We have 13 crystals of two elements. We want one whose transverse speed of sound is 5.48 km/s, give or take 0.20 km/s. The transverse speed of sound comes from PBE calculations in the unnamed plane-wave code, one crystal after another.

The mean atomic mass is already known for each candidate. The table lists it.

| candidate | mean atomic mass (u) |
|---|---|
| WMo (Cmmm) | 139.9 |
| TaW3 (R-3m) | 183.1 |
| FeF2 (rutile) | 31.3 |
| GeSn7 (P-43m) | 112.9 |
| BaS (rock salt) | 84.7 |
| NbGe2 (P6_222) | 79.4 |
| Au2O3 (Fdd2) | 88.4 |
| NbN (zinc blende) | 53.5 |
| ZrBe5 (P6/mmm) | 22.7 |
| BP (wurtzite) | 20.9 |
| YSn3 (Cu3Au type) | 111.3 |
| ScIn3 (Cu3Au type) | 97.4 |
| MoO3 (P6/mmm) | 36.0 |

Earlier results for crystals of two elements give a useful rule. A higher mean atomic mass mostly comes with a lower transverse speed of sound. So the mean atomic mass guides the choice. We calculate NbN first. It gives 2.09 km/s. Below the target. Next candidate: BP, with a lower mean atomic mass of 20.9 u. Result: 7.42 km/s. A straight line through the last two results puts the target at a mean atomic mass of about 32.8 u. Of the remaining candidates, FeF2 comes nearest (31.3 u). It gives 2.76 km/s. From a straight line through the two most recent points, a mean atomic mass of about 25.2 u is expected to meet the target. Among those left, ZrBe5 (22.7 u) is nearest, and its result is 5.61 km/s. So the search ends with this crystal, close enough to 5.48 km/s.